# Target band gap of LiCl (rock salt): determination of the share of Cl replaced by I

Target: a band gap of 5.241 eV for LiCl (rock salt), within 0.100 eV, set by share of Cl replaced by I. Runs use PBE in FLEUR MaX-R8.1. Calculations are available only at 0, 25, 50, 75 and 100 %.

First run: 0 %, with 6.273 eV.
With the first run at an extreme setting giving too high a value, the search can continue on one side only. It continues with 50 %, which gives 4.633 eV.
A straight line through the last two runs reaches the target at about 31 %. The nearest available setting, 25 %, gives 5.253 eV.
The result is within the tolerance, so the search stops here, after three runs.